### Finding the strain along [001] under uniaxial stress that gives BP (zinc blende) a chosen minimum direct gap

We look for the strain along [001] under uniaxial stress at which BP (zinc blende) has a minimum direct gap of 4.28 eV, within 0.01 eV, using G0W0@PBE in VASP 6.6.1. Structure relaxation had been done separately, with PBEsol. The set of possible settings is limited to 0, +0.8, +1.6 and +2.4 %.

The first run, at 0 %, gives 4.33 eV. Since the first run already used a setting at the edge of the range and gave too high a value, only one direction is left. The run with +0.8 % gives 4.28 eV. The result lies within the tolerance, and the search is done after two runs.